Finding the biaxial strain in its plane that gives TaS2 (single layer) the wanted maximum zone-centre phonon frequency without LO shift

We're searching for the biaxial strain in its plane that gives TaS2 (single layer) a maximum zone-centre phonon frequency without LO shift of 387.6 cm⁻¹, plus or minus 0.6 cm⁻¹, by running PET-OMat-S in UPET 0.3.1 at several settings. We can only run the calculation at a fixed set of settings, namely -2, -1, 0, +1 and +2 %.

Our first setting is 0 %, and it gives 392.2 cm⁻¹. That's over the target, and a single run doesn't show the direction. So we try +1 %, and that gives 390.9 cm⁻¹. That step went the right way, but not far enough, so we go further, to +2 %. It gives 387.5 cm⁻¹. This result is within the tolerance, which ends the search. An interpolation between the runs puts an exact 387.6 cm⁻¹ at roughly +1.97 %.